Using UPET with PET-OMat-S, we search for the strain along [111] under uniaxial stress at which the density of TaAg3 (Cu3Au type) equals 11.47 g/cm³ to within 0.01 g/cm³. Keep in mind that runs are possible at -3, -1.5, 0, +1.5 and +3 % and at no other settings.

A first run at 0 % gives a value of 11.52 g/cm³. The result is too high. Physics helps with the next choice here: stretching a crystal usually lowers its density. Following this, we move to +1.5 %, which gives 11.47 g/cm³. So +1.5 % is the answer, with a value of 11.47 g/cm³. We needed two runs to reach it.